## The mean nearest-neighbour distance of AlRh (CsCl type) as a function of the pressure

At which pressure does the mean nearest-neighbour distance of AlRh (CsCl type) reach 2.564 Å, within 0.001 Å? We answer this with a series of PBEsol calculations in VASP. Runs were possible at 0, 2.5, 5 and 7.5 GPa and at no other settings, which limits the question to these points.

The first run, at 0 GPa, gives 2.574 Å. The value so far was too high. Because pressure usually brings the atoms closer together, the next run used 5 GPa, which gave 2.555 Å.

A linear estimate from the last two runs points to about 2.6 GPa, so we run at 2.5 GPa, the closest available setting, and obtain 2.564 Å. The value is therefore acceptable, and the search concludes after three runs in total.

Each run described in this section appears in the table below, arranged in the order in which it was made.

```json
[
  {"pressure (GPa)": 0, "mean nearest-neighbour distance (Å)": 2.574},
  {"pressure (GPa)": 5, "mean nearest-neighbour distance (Å)": 2.555},
  {"pressure (GPa)": 2.5, "mean nearest-neighbour distance (Å)": 2.564}
]
```